### Selection of a crystal by density from crystals that contain nitrogen

Which of 14 crystals that contain nitrogen has a density of 9.858 g/cm³, within 0.200 g/cm³? We calculated the density with PBE in CP2K 2026.2, one candidate at a time. For all candidates, the mean atomic mass is known in advance, as listed below.

| candidate | structure | mean atomic mass (u) |
|---|---|---|
| Li2TaNb3In2N8 | C222 | 51 |
| HfTi2N3 | Immm | 53 |
| Hf5SiN8 | F-43m | 74 |
| Hf2SiN4 | R3m | 63 |
| Lu2InN3 | P-3m1 | 84 |
| Zr2HfW3N6 | P3 | 83 |
| NiSnN2 | P3m1 | 51 |
| TaNbCN | R3m | 75 |
| Ga3InN4 | Cm | 48 |
| Al2AsN | Pmn2_1 | 36 |
| ZrHfN2 | Cm | 74 |
| Nb3CN2 | P6_322 | 53 |
| ZrHfCN | P4/mmm | 74 |
| Hf4CN3 | Pm-3m | 96 |

Earlier results establish a tendency within crystals that contain nitrogen: those with a higher mean atomic mass mostly have a higher density. The candidates were chosen with this in mind.

For HfTi2N3, the first candidate, the calculation yields 8.443 g/cm³. Since the result is too low, Hf2SiN4, whose mean atomic mass is higher at 63 u, was calculated next, giving 8.987 g/cm³. As the result falls short of the target, we turned to a crystal with a higher mean atomic mass, namely Hf5SiN8 (74 u), which yields 9.917 g/cm³. This crystal thus satisfies the target of 9.858 g/cm³ within the tolerance and is the one sought.